Here, HSE06@PBE calculations in GPAW locate the thickness of a film with (11-20) faces that gives MgSiN2 (P3m1) an electron affinity of 2.793 eV to within 0.008 eV. The calculations use crystal structures relaxed beforehand with another method, PBE. Only the settings 4.7, 6.2, 7.8 and 9.3 Å are available for this search.

The first run, at 9.3 Å, gives 2.663 eV.

The first result, from a setting at the end of the range, lies below the target. The remaining settings all lie on one side, and the search picks 7.8 Å from them. This run returns 2.767 eV.

The step went the right way and stopped short, so the run at 4.7 Å, further along, follows and gives 3.275 eV.

The runs at 4.7 Å and 7.8 Å enclose the target. A run at 6.2 Å, between them, gives 2.788 eV.

With this result inside the tolerance, the search concludes after four runs.